This search asks which of 10 crystals of space group C2/m that contain palladium has a Young's modulus of 165 GPa to within 6 GPa. Candidates are calculated one by one with SevenNet-0, using SevenNet. Earlier calculations give the volume per atom for every candidate, as listed here.

| candidate | volume per atom (Å³) |
|---|---|
| Cs2Ni2PdSe4 | 28.51 |
| Co2PdPt | 13.50 |
| Ni4Pd | 11.79 |
| Fe2CoNi3Pd2 | 12.15 |
| AgAu3Pd2 | 17.15 |
| Co3Pd2 | 13.00 |
| Fe2PdPt | 13.89 |
| Pd3Sb4 | 22.04 |
| Ni2PdPt | 13.48 |
| Co2NiPdPt2 | 13.45 |

The choice is guided by a trend seen in earlier results for crystals of space group C2/m that contain palladium: a larger volume per atom mostly means a lower Young's modulus.

The first candidate is Cs2Ni2PdSe4, and its Young's modulus comes out as 16 GPa. Too low, so we pick a smaller volume per atom. For AgAu3Pd2, with 17.15 Å³, we get 63 GPa. We need a higher value, so we choose Fe2CoNi3Pd2 with its smaller volume per atom of 12.15 Å³. It gives 135 GPa. This is too low, so we go to a crystal with a smaller volume per atom: Ni4Pd, whose volume per atom is 11.79 Å³. It gives 163 GPa. This is the crystal we were after, which ends the search after four runs.